We are given 13 crystals of space group P3_121 and need one with a density of 3.1 g/cm³, to within 0.6 g/cm³. Candidates are calculated one by one using PBE in the unnamed plane-wave code.

For every candidate, the mean atomic mass is known in advance:

```
candidate	mean atomic mass (u)
CdTe	120.00
Te	127.60
HgO	108.29
Si2Br	45.36
Re	186.21
NaP2	28.31
HgTe	164.09
Bi	208.98
Zn2S	54.27
LiF	12.97
InSb	118.29
In2P	86.87
Ta	180.95
```

To guide the choice, we use a trend from earlier results for crystals of space group P3_121: those with a higher mean atomic mass mostly have a higher density.

For NaP2, the first candidate, the result is 2.0 g/cm³.

To bring the value up, the next candidate has a higher mean atomic mass: Si2Br (45.36 u). It returns 2.4 g/cm³.

A straight line through the last two results puts the target at a mean atomic mass of about 75.20 u. Of the remaining candidates, In2P (86.87 u) comes nearest and gives 4.3 g/cm³.

From a linear estimate, the target corresponds to a mean atomic mass near 60.65 u. The closest remaining crystal is Zn2S, at 54.27 u, and its result is 3.3 g/cm³.

With this crystal the search ends after four runs.